Among 13 crystals that contain nickel, a crystal is sought whose longitudinal speed of sound equals 5.121 km/s to within 0.100 km/s. Candidates are calculated one after the other with MACE-MPA-0 in MACE 0.3.16.

The table below gives, for each candidate, the mean nearest-neighbour distance from earlier calculations.

| candidate | structure | mean nearest-neighbour distance (Å) |
|---|---|---|
| SrVNiAs2 | I-4m2 | 2.6080 |
| NiAu2PdSn4 | P-3m1 | 2.7023 |
| NiRh2Ru | P3m1 | 2.5790 |
| In8NiAu | C222 | 2.7372 |
| FeNi2TeO6 | R3 | 1.9998 |
| Ni4Re | I4/m | 2.5138 |
| CoNi5Pt2 | Immm | 2.5835 |
| Co3NiPtRu5 | P4mm | 2.5822 |
| Ni5Ru2Si2Ge2 | P3m1 | 2.3609 |
| Ni2PtRuSi4 | Pm | 2.3541 |
| HfCoNiSi2 | Cccm | 2.3723 |
| TiNiSiGe | Pmn2_1 | 2.4566 |
| NiPt3Si4 | Pm | 2.3869 |

Earlier results for crystals that contain nickel show that those with a larger mean nearest-neighbour distance mostly have a lower longitudinal speed of sound. This guides the choice of candidates.

The search begins with FeNi2TeO6, which gives 6.753 km/s. The result lies above the target. Moving to a larger mean nearest-neighbour distance, the next candidate is Ni5Ru2Si2Ge2, at 2.3609 Å, and it gives 5.190 km/s. The result matches the target of 5.121 km/s, so this is the crystal that was looked for.